**Searching crystals of space group C2/m that contain oxygen for one with the wanted effective hole mass**

Here is how I searched 10 crystals of space group C2/m that contain oxygen for an effective hole mass of 2.236 mₑ, to within 0.060 mₑ. Each candidate was calculated separately with PBE+D3(BJ) in CP2K. The crystal structures I started from were relaxed with PBEsol. I already had the minimum direct gap of every candidate from previous calculations, listed below.

| candidate | minimum direct gap (eV) |
|---|---|
| Mg2As2O7 | 3.14 |
| TlCu7O4 | 0.49 |
| LiAg7O4 | 0.47 |
| SiGe2SnO8 | 1.72 |
| AlGaAg2O4 | 1.22 |
| Zn2As2O7 | 2.27 |
| Mg2ZnO3 | 3.41 |
| Cd2As2O7 | 2.00 |
| LuGaO3 | 2.88 |
| Mg2P2O7 | 5.71 |

The choice was guided by earlier results on crystals of space group C2/m that contain oxygen: those with a larger minimum direct gap mostly also have a larger effective hole mass.

1. I started with SiGe2SnO8, whose effective hole mass came out at 1.452 mₑ.
2. As the last result was too low, the search moved to a larger minimum direct gap and took Mg2ZnO3 (3.41 eV), giving 1.419 mₑ.
3. Mg2ZnO3 moved the result away from the target despite its minimum direct gap, which shows that minimum direct gap isn't the whole story. The search went on from there. As the last result was too low, the search moved to a larger minimum direct gap and took Mg2P2O7 (5.71 eV), giving 2.201 mₑ.

That makes this the crystal I was after, matching 2.236 mₑ closely enough.